Locating a crystal of a given transverse speed of sound among crystals that contain cadmium

The target is a transverse speed of sound of 1.577 km/s, within 0.050 km/s, among 12 crystals that contain cadmium. We evaluate the candidates singly with LDA in VASP 6.6.1. Previous calculations supply the mean nearest-neighbour distance for each candidate, listed here.

| candidate | structure | mean nearest-neighbour distance (Å) |
|---|---|---|
| Cd2Si | antifluorite | 2.7302 |
| Zn3CdSe3S | R3m | 2.3831 |
| Cd4TeSe2S | Pm | 2.5809 |
| CdS | zinc blende | 2.4998 |
| Cd3HgTe4 | P-43m | 2.7826 |
| Cd4Te3S | Pmm2 | 2.6450 |
| CaCdSi2O6 | C2/c | 1.7384 |
| ZnCdSb3I | Cc | 2.6695 |
| CdAg | P4/mmm | 2.8594 |
| CdTe | wurtzite | 2.7805 |
| In2Cd | antifluorite | 2.9127 |
| ZnCdSn2O6 | R3 | 2.0460 |

The search draws on earlier results for crystals that contain cadmium, in which the transverse speed of sound is mostly lower where the mean nearest-neighbour distance is larger.

CdS comes first and gives 1.918 km/s.

The result exceeds the target. We therefore pick ZnCdSb3I, whose mean nearest-neighbour distance is larger at 2.6695 Å, and obtain 1.695 km/s.

From a linear estimate, the target lies at a mean nearest-neighbour distance of about 2.7593 Å. Among the candidates left, CdTe is closest with 2.7805 Å, giving 1.567 km/s.

With this result the search finds its crystal and stops after three runs.